Using SIESTA 5.4.2 with LDA, we calculate the band gap of 10 crystals of space group P4mm that contain oxygen, one at a time, looking for a value of 2.80 eV within 0.10 eV. Each crystal structure was first relaxed with PBE, and the calculations were then performed on the relaxed structures.

The following table gives the known mean atomic mass for each candidate.

| candidate | mean atomic mass (u) |
|---|---|
| Ba2ZrTiO6 | 51.0 |
| BaSrTiRuO6 | 47.0 |
| SrZr2PbO6 | 57.3 |
| SrSn2PbO6 | 62.8 |
| SrHf2PbO6 | 74.8 |
| BaTiO3 | 46.6 |
| K2TaNbO6 | 44.8 |
| BaCaTiNbO6 | 41.4 |
| BaYFeCuO5 | 47.3 |
| K3TaNb2O9 | 41.9 |

For crystals of space group P4mm that contain oxygen, previous calculations suggest that the mean atomic mass and the band gap tend to rise together. We choose the next candidate on that basis. The search begins with K3TaNb2O9, for which the result is 1.34 eV. To bring the value up, we pick a crystal with a higher mean atomic mass: SrZr2PbO6, at 57.3 u. This gives 2.86 eV. As this falls within the tolerance, the search ends with this crystal, after two runs in total.